At which biaxial strain in the (0001) plane does the volume per atom of TlPF6 (R-3m) come to 15.307 Å³, within 0.030 Å³? This question is answered here with PBEsol calculations in GPAW. Only the settings -1, 0, +1 and +2 % were available for the runs.

A first run was made at 0 % and gave 15.092 Å³. Physics gives a clear hint here: stretching a crystal usually gives it more volume. With the value too low, the next setting to try was +2 %, and it produced 15.502 Å³.

A straight line through the last two runs reaches the target at about +1.0 %, so the next run was made at the nearest available setting, +1 %, which gives 15.291 Å³. As this falls within the allowed deviation from 15.307 Å³, the search stopped here, having taken three runs in total.